We search 12 sheets that contain palladium for an energy above the bulk of 0.39 J/m², within 0.01 J/m², with one PBE+D3(BJ) calculation in VASP per candidate. Values of mean nearest-neighbour distance for all candidates, taken from earlier calculations, are as follows.

```
candidate            form  mean nearest-neighbour distance (Å)
TiPd2Te4Se2      2 layers                                 2.65
TiPdMoSe6    single layer                                 2.51
ScPd5I2      single layer                                 2.75
Nb2PdSe3S3       2 layers                                 2.46
PdPtAsI          3 layers                                 2.56
TiPdMoS6         2 layers                                 2.38
Ta2PdBr3N3   single layer                                 2.14
Ta2PdS6      single layer                                 2.41
Nb2PdS6          2 layers                                 2.40
Ta2PdSe3S3   single layer                                 2.45
Ta2PdSe4S2       2 layers                                 2.47
ZrPdWS6          2 layers                                 2.40
```

Since earlier results for sheets that contain palladium show that a larger mean nearest-neighbour distance mostly goes with a higher energy above the bulk, the choice follows this trend.

For the first candidate, TiPd2Te4Se2, the energy above the bulk is 0.79 J/m². Too high. The next candidate has a smaller mean nearest-neighbour distance: TiPdMoS6, at 2.38 Å, gives 0.60 J/m². This is too high, so a crystal with a smaller mean nearest-neighbour distance follows: Ta2PdBr3N3 (2.14 Å), which gives 0.39 J/m². Ta2PdBr3N3 meets the target with 0.39 J/m², after three runs.